The question is at which share of Si replaced by Pb the density of states near the Fermi level of Si6GeSn (P-42m) reaches 0.21 states/eV per atom, within 0.01 states/eV per atom. I answered it with r2SCAN calculations in the unnamed code. Calculations can only be done at 16.7, 50, 83.3 and 100 %.

The first run is at 100 % and gives 0.25 states/eV per atom.
The first result, taken at the outermost setting, exceeded the target. The search can only move one way from there, so 50 % followed, giving 0.12 states/eV per atom.
Drawing a straight line through the last two results gives roughly 85 %. The next run is at 83.3 %, the nearest available setting, and gives 0.21 states/eV per atom.
That is within the tolerance, so the search stops here.